## Search over pressure for a chosen minimum direct gap of BaSnO3 (cubic perovskite)

This search looks for the pressure at which the minimum direct gap of BaSnO3 (cubic perovskite) equals 2.8 eV within 0.1 eV. Each run is a G0W0@PBE calculation in ABINIT 10.8.3. Before these calculations, I relaxed the crystal structures with PBEsol. Runs are possible at 0, 5, 10 and 20 GPa, and at no settings outside this list.

I start at 0 GPa, which gives 2.6 eV. Run one was made at the extreme setting and fell short of the target. With the remaining settings all on one side, 5 GPa came next. Its result was 3.1 eV. This search found no setting within the tolerance. The target, 2.8 eV, lies between the results of the neighbours 0 GPa and 5 GPa. I keep 0 GPa as the closest, with 2.6 eV, and a linear estimate between the two gives about 2.0 GPa.